The pressure giving a volume per atom of 15.276 Å³ ± 0.200 Å³ for Rb4PdPtF12 (R-3m) is sought. Runs are made with PBE in GPAW 26.7.0. The available settings are limited to 0, 1.5, 3 and 6 GPa.

The search begins at 0 GPa, which gives 18.959 Å³.

The value so far is too high. Since pressure lowers the volume per atom, the next setting was taken on the side this indicates: 1.5 GPa, which gave 17.520 Å³.

By a straight line through the two latest results, the target lies at about 3.8 GPa. The run at 3 GPa, nearest to it, gives 16.568 Å³.

The linear estimate is about 5.0 GPa. Nearest setting: 6 GPa. Result: 15.287 Å³.

This falls within the tolerance, so no further settings were tried.